Among 14 crystals that contain magnesium, I'm looking for one whose band gap comes to 1.4 eV, within 0.1 eV. Method: BLYP+D3 in SIESTA, one candidate per run. For each candidate, the formation energy from earlier calculations is as follows.

| candidate | formation energy (eV/atom) |
|---|---|
| NaLaMg4Bi4 (P2/m) | -0.6250 |
| NaLaMg4As4 (P2/m) | -1.1066 |
| MgZn5S6 (P3m1) | -1.1612 |
| CsRbMg2I3Br3 (P-6m2) | -2.0568 |
| MgCdCl4 (C2/m) | -1.9281 |
| MgZnSe2 (Pca2_1) | -1.1474 |
| Rb2Mg2I3Br3 (P-6m2) | -2.0136 |
| MgSe (wurtzite) | -1.5737 |
| MgGeN2 (Pna2_1) | -0.9018 |
| MgGeAs2 (Pna2_1) | -0.4515 |
| NaLaMg4P4 (P2/m) | -1.1305 |
| Mg3ZnS4 (Cmmm) | -1.5300 |
| Mg3ZnSO3 (Amm2) | -2.2218 |
| NaLaMg4Sb4 (P2/m) | -0.7987 |

Guide for the choice: in earlier results for crystals that contain magnesium, those with a higher formation energy mostly have a smaller band gap.

First candidate: MgSe. Its band gap comes out at 2.9 eV.

The result is above the target, so the next candidate should have a higher formation energy. NaLaMg4Sb4 has -0.7987 eV/atom and comes out at 0.6 eV.

The last two results, joined by a straight line, point to a formation energy of about -1.0683 eV/atom. Among the candidates left, NaLaMg4As4 is nearest, with -1.1066 eV/atom, and gives 1.0 eV.

A linear estimate from the two most recent results suggests a formation energy of approximately -1.4145 eV/atom. The nearest remaining candidate is Mg3ZnS4, with -1.5300 eV/atom, which yields 1.2 eV.

Nothing found after four runs. The goal was 1.4 eV, and the results point to a formation energy somewhere between -1.5737 eV/atom and -1.5300 eV/atom. No candidate left to try sits in that range. The nearest value came from Mg3ZnS4, with 1.2 eV.